For Mg2Si (antifluorite), I searched for the share of Si replaced by Ge that sets its Young's modulus to 101.54 GPa, within 0.40 GPa, using PBEsol in Quantum ESPRESSO 7.5. The settings available to me were limited to 0, 25, 50 and 75 %.

The first calculation, at 0 %, comes out at 109.67 GPa. At the edge of the available range, the first setting gives a value above the target. The search is thus restricted to one side. Setting 50 % is tried next and yields 102.74 GPa. The last step helped but was not enough. Going on to 75 %, I obtained 101.46 GPa. Since this is within the tolerance, there was no need for another run.

Laid out in one place, and in the order in which they were made, the runs look like this.

| share replaced (%) | Young's modulus (GPa) |
|---|---|
| 0 | 109.67 |
| 50 | 102.74 |
| 75 | 101.46 |